Which of 12 crystals that contain arsenic has a Young's modulus of 109.16 GPa, within 3.00 GPa? To find out, the Young's modulus is calculated with PET-MAD-S 1.6+D3(BJ) in UPET, one candidate at a time. Earlier calculations supply one number per candidate, the mean nearest-neighbour distance:

```
candidate           mean nearest-neighbour distance (Å)
Al5As3P2 (Imm2)                                    2.39
Al2InAsP2 (P3m1)                                   2.39
AlGa4As5 (R3m)                                     2.44
In5As3P2 (Imm2)                                    2.57
K4Ag2BiAs (Amm2)                                   3.01
In3SbAsP (Imm2)                                    2.63
Al3SbAsP (Imm2)                                    2.46
Ga2InSbAs2 (P3m1)                                  2.53
Y4As2Se3 (P-6m2)                                   2.83
Cs5Ca2As3 (I4/mmm)                                 3.45
Ga3SbAsP (Imm2)                                    2.45
SbAsTe2Se (Cm)                                     2.85
```

The search is guided by earlier results for crystals that contain arsenic, in which a larger mean nearest-neighbour distance usually came with a lower Young's modulus.

1. The first candidate is K4Ag2BiAs, with a Young's modulus of 21.99 GPa.
2. Since the result is too low, the search turns to Al5As3P2, whose mean nearest-neighbour distance is smaller at 2.39 Å. Its result is 108.58 GPa.

That is close enough to the target to end the search, after two runs, with this crystal.